Looking through films with (11-20) faces for a given ionisation energy

The question is which of 16 films with (11-20) faces has an ionisation energy of 5.085 eV, within 0.090 eV. I calculated the ionisation energy for one candidate at a time, with LDA in GPAW 26.7.0. The band gap of every candidate is already known from earlier calculations. I have listed them below.

```
candidate,crystal structure,film,band gap (eV)
Zn4SeS3(11-20),P3m1,7.6 Å,2.505
CdHgTeSe(11-20),P3m1,4.4 Å,1.728
Zn2CdSe3(11-20),P3m1,4.0 Å,2.121
GaP(11-20),wurtzite,7.7 Å,1.637
HfSiC2(11-20),P3m1,8.3 Å,1.219
BaCa2Sb2(11-20),P-3m1,5.1 Å,1.243
GaInSb2(11-20),P3m1,6.6 Å,0.432
Zn2CdTe3(11-20),P3m1,6.5 Å,1.430
GeSn2C(11-20),R3m,5.8 Å,0.181
MgZn2CdO4(11-20),P3m1,6.5 Å,1.452
Zn5Be15Se2S18(11-20),–,"9 Å, Se at the surface",2.324
K2ICl(11-20),R-3m,9.1 Å,3.642
Si2Ge5C(11-20),P3m1,3.8 Å,0.445
BeGeAs2(11-20),R3m,3.8 Å,0.858
Si2Ge3Sn(11-20),P3m1,"8.0 Å, H-capped",1.183
GaBSbAs(11-20),R3m,7.6 Å,0.526
```

Earlier results for films with (11-20) faces show that those with a larger band gap mostly have a higher ionisation energy. I used that to choose among the candidates.

GeSn2C(11-20) came first. Its ionisation energy is 4.575 eV.

The result is below the target. I moved to a crystal with a larger band gap, BeGeAs2(11-20) with 0.858 eV. It comes out at 5.516 eV.

Joining the last two results with a straight line, the target falls at a band gap of about 0.548 eV. Of the remaining crystals, GaBSbAs(11-20) is closest, at 0.526 eV. It gives 5.080 eV.

This is the one. The search among the crystals stops here.